# Screening crystals with the Heusler structure that contain ruthenium for a target minimum optical phonon frequency

Aim: find among 15 crystals with the Heusler structure that contain ruthenium one whose minimum optical phonon frequency is 145.2 cm⁻¹, within 4.0 cm⁻¹. Candidates are run one by one with PBEsol in VASP 6.6.1.

Each candidate's mean atomic mass is already on hand and is given in the table below.

```
candidate  mean atomic mass (u)
NbAlRu2                   80.51
TaZn2Ru                  103.19
AlCo2Ru                   61.48
LiZn2Ru                   59.69
GaNi2Ru                   72.04
Al2NiRu                   53.43
Ga2IrRu                  108.18
AgRu2W                   123.46
PtRu2W                   145.26
TaGaRu2                  113.20
Zn2RhRu                   83.69
V2RuRe                    97.29
AlGaRu2                   74.71
MnRu2Si                   71.29
NbPtRu2                  122.53
```

As a guide: in earlier results for crystals with the Heusler structure that contain ruthenium, a higher mean atomic mass usually came with a lower minimum optical phonon frequency.

First up is NbAlRu2, which gives 203.4 cm⁻¹. As the result is above the target, the next candidate should have a higher mean atomic mass. NbPtRu2, at 122.53 u, comes out at 115.9 cm⁻¹. On a straight line through the last two results, the target would lie at a mean atomic mass of roughly 108.46 u. Among the remaining candidates Ga2IrRu comes closest, with 108.18 u. It gives 142.4 cm⁻¹. This is the crystal we were looking for, so the search stops here.